Using GPAW with PBEsol, I searched for the biaxial strain in its plane at which the minimum direct gap of In6Se5S (single layer) comes to 2.038 eV, within 0.008 eV. The settings we could run are -2.4, -1.2, 0, +1.2 and +2.4 %. Nothing in between was computed.

At -2.4 % the result is 2.058 eV.

The value from the first run is too high, and that run used the end setting of the range. So the only settings worth trying are on the opposite side. With 0 % the result is 1.816 eV.

Since the target falls between -2.4 % and 0 %, I tried -1.2 % in between and got 2.038 eV.

That is within the tolerance, so the search stops here.